PBE calculations in Quantum ESPRESSO 7.5 are used to find the biaxial strain in its plane at which the band gap of GeS2 (single layer) equals 1.42 eV to within 0.01 eV. Runs are available at -0.8, 0, +0.8 and +1.6 % and at no other settings.

At +0.8 %, the starting point, the calculation yields 1.31 eV. The value lies below the target. One point does not show the direction of change, so we try -0.8 % next and get 1.42 eV. With this result inside the tolerance, we stop after two runs.